## Target uniaxial stress of Cu2GeSe3 (Cc): scan in strain along [100] under uniaxial stress

At which strain along [100] under uniaxial stress does Cu2GeSe3 (Cc) reach a uniaxial stress of 0.299 GPa, within 0.070 GPa? This is determined by calculations with PET-OMat-S in UPET. The data set contains runs at -1, -0.5, +0.5 and +1 % and at no other settings.

At -0.5 %, the first calculation yields -0.369 GPa.

+0.5 % is chosen next. The value so far is too low, and more stretching needs more tensile stress. The run with +0.5 % gives 0.325 GPa. This value meets the target within the tolerance, and the search is finished after two runs.